The task is to find an effective hole mass of 1.03 mₑ, within 0.06 mₑ, among 14 crystals that contain aluminium. Candidates are calculated one at a time using PBEsol in GPAW. Structures used here come from earlier relaxations with PBE.

Earlier calculations already provide the band gap for every candidate, listed here.

| candidate | band gap (eV) |
|---|---|
| Al2Ga3InP6 (Cm) | 1.224 |
| AlGa3O6 (Cm) | 2.398 |
| Al4GaInB2P8 (Pm) | 0.609 |
| Al5GaSb6 (P3m1) | 0.551 |
| MnAl2Te4 (I-42m) | 0.774 |
| Al3As2P (P3m1) | 1.277 |
| La2ScAl3O9 (Cmmm) | 2.181 |
| LaYAl2O6 (P-3m1) | 3.311 |
| Al3Ga2InP6 (Cm) | 1.437 |
| AlGaBi2O6 (R-3) | 2.501 |
| Al2In2AsP3 (Cm) | 0.919 |
| Al2Ga4SbAs2P3 (Cm) | 0.600 |
| Al4Sb3As (P-43m) | 0.688 |
| Al3Ga2Sb2As3 (Cm) | 0.412 |

Among crystals that contain aluminium, a larger band gap has mostly gone with a larger effective hole mass in earlier results, and the search uses this as a guide.

The calculation for LaYAl2O6, the first candidate, yields an effective hole mass of 1.68 mₑ. Since the value is above the target, we turn to AlGaBi2O6, with a smaller band gap of 2.501 eV. It returns 1.05 mₑ. The result is close enough to 1.03 mₑ, and this crystal completes the search.